## Tuning the transverse strain of KF (rock salt) by strain along [001] under uniaxial stress

Target: transverse strain of KF (rock salt) equal to 0.15 %, tolerance 0.03 %. Variable: strain along [001] under uniaxial stress. Method: PBEsol. Program: VASP. Runs are available only at the following settings: -2, -1, +1 and +2 %.

First run: setting +2 %, result -0.33 %. Because a crystal that is stretched in one direction usually shrinks across it, and the value obtained so far is too low, the search moves to +1 %. This run gives -0.17 %.

A straight line through the last two runs reaches the target at about -1.0 %. The nearest available setting is -1 %, which gives 0.17 %. This value lies within the tolerance around the target of 0.15 %, so the search stops here.